This report tracks a search for the strain along [11-20] under uniaxial stress that brings the volume per atom of Ga3AlN4 (P3m1) to 11.02 Å³ within 0.01 Å³, using PBEsol in the unnamed code. The available settings are limited to -2.25, -1.5, -0.75 and 0 %.

At 0 %, the first run gives 11.15 Å³. It is known that stretching a crystal usually gives it more volume. With the value too high, the next setting is -1.5 %, and it gives 11.06 Å³.

The last two runs, joined by a straight line, point to about -2.17 %. The nearest setting available is -2.25 %, which gives 11.02 Å³. The target, 11.02 Å³, is met within tolerance. Search complete.